## Finding the biaxial strain in the (0001) plane that gives ScGaCu2O4 (P-3m1) a desired minimum direct gap

We want to find the biaxial strain in the (0001) plane at which ScGaCu2O4 (P-3m1) has a minimum direct gap of 1.182 eV, to within 0.030 eV, using PBE calculations in VASP 6.6.1. Calculations are available only at the following settings: -3, -1.5, 0, +1.5 and +3 %.

The search opens with a run at 0 %, which gives 1.380 eV. The value is too high, and the direction to move is not yet known, so a second run follows at +1.5 %. It yields 1.237 eV.

The last step went the right way but not far enough, so we go on to +3 %, which gives 1.082 eV. Between +1.5 % and +3 % the result passes through 1.182 eV, but no available setting lies close enough to it. The best we can offer is +1.5 %, which gives 1.237 eV. If the results change linearly between the two settings, the target would be met at about +2.0 %.